Locating a wanted effective electron mass among crystals that contain lead

For 12 crystals that contain lead I look for an effective electron mass of 0.20 mₑ, allowing 0.02 mₑ. The effective electron mass is calculated in Quantum ESPRESSO with rev-vdW-DF2, one candidate after another.

For each candidate, the table gives its band gap from earlier calculations.

```
candidate  structure  band gap (eV)
SnPbCl4         C2/m           2.43
ScTaPb2O6       Pmm2           2.55
CdPbSeS          R3m           0.72
Pb3SO6          Cmcm           2.63
PbICl           Pnma           2.67
LaNbPb2O6       Pmm2           1.78
GePbS2        Pmc2_1           1.08
BaPbF4        P4/nmm           4.15
BePbF4          Pnma           5.20
SnPbI2Br2         Pm           1.70
SnPbCl2O2         Pc           2.25
SnPbBr4         R-3m           2.10
```

I choose candidates with the help of earlier results for crystals that contain lead: in these, the band gap and the effective electron mass mostly rise together, so a larger band gap points to a larger effective electron mass.

1. Beginning with BaPbF4, I get 0.61 mₑ.
2. The value exceeds the target. Next comes SnPbBr4, with a smaller band gap of 2.10 eV, and it gives 0.42 mₑ.
3. That is too high, so I turn to a crystal with a smaller band gap: CdPbSeS, whose band gap is 0.72 eV. It gives 0.21 mₑ.

The search is complete after three runs, since this is the crystal sought.